## How to tune the density of YAgO2 (P6_3/mmc) through the biaxial strain in the (11-20) plane

At which biaxial strain in the (11-20) plane does the density of YAgO2 (P6_3/mmc) reach 5.99 g/cm³? We allow a tolerance of 0.01 g/cm³ and find the answer with PBEsol calculations in VASP. We cannot choose any setting we like here. The only ones we can run are -1.5, -1, -0.5 and 0 %.

As a starting point we choose 0 %, and the calculation gives 5.89 g/cm³. The value so far is too low. We know that stretching a crystal usually lowers its density, so the next setting should lie on the side this points to. We try -0.5 %, which gives 5.92 g/cm³. If we draw a straight line through the last two results, it meets the target at roughly -1.67 %. We take the closest available setting, -1.5 %, and get 5.99 g/cm³. This is close enough to the target of 5.99 g/cm³, so the search ends after three runs.